We want to find the biaxial strain in the (0001) plane at which HfTa4C5 (R-3m) has an in-plane stress of -3.3 GPa, allowing 0.6 GPa either way. Each run is a calculation with PBEsol in the unnamed code. Runs are available at -1, -0.5, +0.5 and +1 % and at no other settings.

Our starting point is +1 %, which gives 6.1 GPa. Our current value is too high. Because more stretching needs more tensile stress, the next run uses +0.5 %, and the result is 3.1 GPa. Drawing a straight line through the last two results, we expect the target near -0.57 %. We run at -0.5 %, the closest setting we can use, and get -3.1 GPa. We are now close enough to the target of -3.3 GPa, and the search is complete after three runs.

To close this part, the following table gathers all the runs in the order they were carried out.

```
strain (%)  in-plane stress (GPa)
1                             6.1
0.5                           3.1
-0.5                         -3.1
```